The aim here is to find the biaxial strain in the (0001) plane at which the density of Ta3Nb3AlPt (R3) reaches 12.61 g/cm³, within 0.01 g/cm³. Calculations with PET-OMAD-S in UPET 0.3.1 provide the answer. Runs are available at 0, +0.75, +1.5 and +2.25 % and at no other settings.

At 0 %, the opening run comes out at 12.79 g/cm³.

So far the result is too high. Physics offers a guide here: stretching a crystal usually lowers its density. Following that hint, the next run uses +0.75 % and yields 12.70 g/cm³.

Fitting a straight line to the last two points puts the target near +1.50 %. At +1.5 %, the nearest setting available, the result is 12.61 g/cm³.

This result is close enough to the target of 12.61 g/cm³, and the search stops.